In this exercise, the pressure is varied until the elastic constant C11 of Si (diamond) lies within 2.0 GPa of 168.0 GPa. The elastic constant C11 is calculated with PBEsol in Quantum ESPRESSO 7.5. You may choose from 0, 1, 2 and 4 GPa, and no other settings are possible.

The search begins at 0 GPa, which gives 156.7 GPa. Since the starting setting was an extreme one and its result came out too low, the search can only move in one direction. Trying 1 GPa gives 160.9 GPa.

Next, a linear estimate from the last two runs gives about 2.7 GPa, so the run is made at 2 GPa. It gives 165.1 GPa. Since the last step did not go far enough, we continue to 4 GPa and get 173.0 GPa. Since 168.0 GPa lies between the results for the adjacent settings 2 GPa and 4 GPa, and neither is within the tolerance, no available setting fits. The best we can report is 2 GPa, giving 165.1 GPa. Linear interpolation between the two suggests about 2.7 GPa.

The table below lists every run described above, in the order in which they were made.

| pressure (GPa) | C11 (GPa) |
|---|---|
| 0 | 156.7 |
| 1 | 160.9 |
| 2 | 165.1 |
| 4 | 173.0 |